The aim is to find the biaxial strain in the (001) plane that brings the density of Ca3BN3 (P4/mmm) to 2.961 g/cm³, within a tolerance of 0.007 g/cm³. The calculations are carried out with PBEsol in GPAW 26.7.0. No settings other than -3.6, -2.4, -1.2 and 0 % could be computed in this series.

Starting at 0 %, the calculation yielded 2.864 g/cm³. Given that stretching a crystal usually lowers its density, a value that is too low indicates on which side the next setting should lie. Accordingly, -1.2 % was chosen and gave 2.911 g/cm³. A straight line through the last two runs reaches the target at about -2.5 %. The nearest available setting, -2.4 %, gave 2.957 g/cm³. The result agrees with the target of 2.961 g/cm³ within the tolerance, so no further runs are needed. The search took three runs.